Finding the pressure that gives Ru3Mo2 (P3m1) the volume per atom we want

At which pressure does Ru3Mo2 (P3m1) reach a volume per atom of 14.137 Å³, within 0.030 Å³? I worked this out with MACE-MPA-0 calculations in MACE. The setup allows runs at 0, 4, 8 and 12 GPa, but not at any other setting.

The run at 0 GPa came first, with 14.646 Å³. With the current value too high, and given that pressure lowers the volume per atom, the sensible next step was 4 GPa. It produced 14.453 Å³.

From a linear estimate through the last two runs, the target should be at about 10.5 GPa. At 12 GPa, the nearest available setting, the result was 14.128 Å³. Since that falls inside the tolerance, no further runs were needed. In total it took three runs.